Looking for the biaxial strain in the (110) plane that puts the mean nearest-neighbour distance of Ba2TaInO6 (P4/mmm) at 2.163 Å to within 0.001 Å, using PBEsol calculations in the unnamed plane-wave code. The available settings are limited to -1.5, -1, -0.5 and 0 %, and the answer must be sought among these.

At 0 % the first run comes out at 2.174 Å.

The value so far is too high. Since stretching a crystal usually moves its atoms apart, the next run uses -1 %, which gives 2.166 Å.

From a straight line through the two latest results, the target should be near -1.38 %. At -1.5 %, the closest option, the result is 2.163 Å.

Close enough to 2.163 Å, so we're done.

The table below collects the runs above, oldest first.

| strain (%) | mean nearest-neighbour distance (Å) |
|---|---|
| 0 | 2.174 |
| -1 | 2.166 |
| -1.5 | 2.163 |